# Finding the biaxial strain in the (001) plane that gives Li9BiSb2 (Immm) a chosen volume per atom

For Li9BiSb2 (Immm), we search for the biaxial strain in the (001) plane that brings the volume per atom to 17.61 Å³, accepting any result within 0.05 Å³. All runs use PBEsol in the unnamed code. Runs are available at -1.5, -0.75, 0, +0.75 and +1.5 % and at no other settings.

Starting at 0 %, we get a result of 17.50 Å³.

The value obtained so far is too low. Since stretching a crystal usually gives it more volume, the next run uses +1.5 %, which gives 17.98 Å³.

With the target between the values at 0 % and +1.5 %, the next setting is +0.75 %, inside that range, and it yields 17.74 Å³.

We therefore have to stop without a setting that meets the target. The results for 0 % and +0.75 % bracket the target of 17.61 Å³, but both miss the tolerance. 0 % comes closest, giving 17.50 Å³. A straight line between the two results crosses the target at about +0.34 %.